Calculations with PBE in SIESTA were run on 13 crystals that contain indium, one at a time, to find one whose minimum direct gap reached 0.45 eV within 0.08 eV. Known from previous calculations, the mean nearest-neighbour distance of the candidates was as follows.

```
candidate,mean nearest-neighbour distance (Å)
Y2ScInN4 (I-4m2),2.3357
InCu7O4 (C2/m),1.9134
YSc2In2N5 (R-3m),2.3305
Sc2Al2InN5 (R-3m),2.1812
ScInCdO4 (R3m),2.1397
ScAlIn2O6 (R3),2.0102
Al3Ga2In2As7 (I-4m2),2.5321
GaIn2P3 (Cc),2.4639
Al2InAs2P (Imm2),2.4584
BaIn2SbP (P6_3mc),2.9097
YSc2InN4 (R-3m),2.3109
AlGa4InAs6 (Cm),2.5087
YInO3 (R32),2.2099
```

Guide for the choice: in earlier results for crystals that contain indium, those with a larger mean nearest-neighbour distance mostly had a smaller minimum direct gap.

The first crystal calculated was GaIn2P3, with a result of 0.75 eV. Result too high. Moved to a larger mean nearest-neighbour distance with Al3Ga2In2As7 (2.5321 Å): 0.50 eV. The value fell within the tolerance, so the search ended with this crystal.